To find the pressure at which TaSbO5 (Cmcm) had a volume per atom of 17.8 Å³, within 0.1 Å³, a series of PET-MAD-S 1.6 calculations was run in UPET 0.3.1. Runs were possible at 0, 1.5, 3, 4.5 and 6 GPa and at no intermediate or further settings.

A first run was made at 0 GPa and gave 18.1 Å³.

The result up to this point had been too high. As pressure lowers the volume per atom, 3 GPa lay on the side that should correct this, and it gave 17.5 Å³.

A straight line through the last two runs reached the target at about 1.5 GPa. The nearest available setting was 1.5 GPa, which gave 17.8 Å³.

That value was close enough to 17.8 Å³, and no further runs were made. In total the search took three runs.